Among 13 crystals of space group P3m1, we searched for one with an effective electron mass of 0.09 mₑ, within 0.02 mₑ, calculating one candidate at a time with GPAW 26.7.0 at the PBEsol level. Prior to these calculations, all structures were relaxed with PBE. Table entries below give the minimum direct gap of each candidate as known from earlier calculations.

| candidate | minimum direct gap (eV) |
|---|---|
| K3BiSbCl9 | 2.7 |
| Si5GeC6 | 3.0 |
| Zn2CdHgS4 | 0.6 |
| ScGaN2 | 2.2 |
| CsAu3AsCl | 0.8 |
| AlInP2 | 1.1 |
| MgCd3Te2Se2 | 0.3 |
| Y2GaN3 | 0.9 |
| MgZn2HgS4 | 0.9 |
| Zn3PbTe4 | 1.1 |
| Al5GaSb6 | 0.6 |
| Y3Sc2InN6 | 1.0 |
| MgZnCdTe3 | 0.9 |

For crystals of space group P3m1, earlier results indicate that the effective electron mass is mostly larger where the minimum direct gap is larger. We use this to guide the choice.

The first candidate is Zn3PbTe4, with a calculated effective electron mass of 0.52 mₑ. With the result above the target, we turned to MgCd3Te2Se2, whose minimum direct gap of 0.3 eV is smaller, and found 0.06 mₑ. The value lies below the target, and the next candidate, Zn2CdHgS4, has a larger minimum direct gap of 0.6 eV. It yields 0.09 mₑ. As this value agrees with 0.09 mₑ within the tolerance, this is the crystal sought, and the search ends here.